My question here is simple: what share of O replaced by S brings the formation energy of SiGeO4 (I-4) to -1.3385 eV/atom, give or take 0.0900 eV/atom? To find out, I ran r2SCAN calculations in GPAW 26.7.0. I could only run the calculations at 0, 25, 50, 75 and 100 %, so the answer has to come from those settings.

I started at 25 % and got -1.8406 eV/atom.
The value is below the target. With only one point I cannot yet tell the direction, so my second run is at 75 %, giving -0.9692 eV/atom.
The linear estimate from the last two runs is about 54 %. The nearest setting I can use is 50 %, which gives -1.3857 eV/atom.
This falls within the tolerance, and I stopped there.